For GeSn (zinc blende), which thickness of a hydrogen-capped film with (110) faces gives an electron affinity of 4.203 eV, within 0.030 eV? Each run is a PBE calculation in CP2K. Only the following settings are available: 4.4, 6.6, 8.8 and 11 Å.

The search begins at 8.8 Å, with a result of 4.009 eV. Too low. A single run cannot tell which way to go. The next run is at 4.4 Å: 3.536 eV. Reverse the direction. The run at 11 Å gives 4.199 eV. That meets the tolerance, and the search stops after three runs.

Below is every run from the text above, in the order of calculation.

| thickness (Å) | electron affinity (eV) |
|---|---|
| 8.8 | 4.009 |
| 4.4 | 3.536 |
| 11 | 4.199 |